**Searching among crystals of space group R-3 for a given band gap**

The task is to find, among 10 crystals of space group R-3, a crystal whose band gap is 1.03 eV within 0.10 eV. Each candidate is calculated in turn with rev-vdW-DF2, using Quantum ESPRESSO.

The following table lists the volume per atom of the candidates, as found in earlier calculations.

```
candidate,volume per atom (Å³)
PbPTe3,32.88
GeSiO3,12.37
Sn2O3,17.26
CdPSe3,24.95
GeBiTe3,33.53
AgBiP2Se6,25.73
S,22.52
SiSbS3,23.44
FePTe3,23.37
Ge2O3,13.69
```

Among crystals of space group R-3, a larger volume per atom has mostly gone with a smaller band gap in earlier results, and this guides which candidate to try. We begin with GeSiO3, and its band gap is found to be 2.89 eV. The result is above the target. The next candidate should have a larger volume per atom, and CdPSe3, at 24.95 Å³, gives 1.05 eV. So this is the crystal we were seeking, and no further candidates need be examined.